The aim of this search is to find which of 13 crystals of space group Fm-3m has a Young's modulus of 287.3 GPa, within 10.0 GPa. The Young's modulus is calculated for one candidate at a time with PBEsol in the unnamed plane-wave code. The candidates and their mean nearest-neighbour distances, as known from earlier calculations, are summarised below.

\begin{tabular}{lr}
\hline
candidate & mean nearest-neighbour distance (Å) \\
\hline
Na6CdBr8 & 2.87 \\
K2SeBr6 & 2.81 \\
Ta3Nb & 2.84 \\
BaSrGe2O6 & 2.09 \\
Cs2SeBr6 & 2.84 \\
BaCaTi2O6 & 2.12 \\
AlPd7 & 2.73 \\
AlRh7 & 2.67 \\
In2Co6CN & 2.05 \\
CoPt7 & 2.74 \\
KBaTi2O6 & 2.14 \\
Rb2SeBr6 & 2.82 \\
Ba2HfTaO6 & 2.21 \\
\hline
\end{tabular}

Earlier results for crystals of space group Fm-3m show that those with a larger mean nearest-neighbour distance mostly have a lower Young's modulus, and this guides the choice of candidates.

The first candidate is Cs2SeBr6, whose Young's modulus comes out as 16.8 GPa. Since the value falls short of the target, the next candidate was chosen with a smaller mean nearest-neighbour distance. This is BaCaTi2O6, at 2.12 Å, and the result was 285.6 GPa. This crystal is therefore the one sought, and the search is concluded after two runs.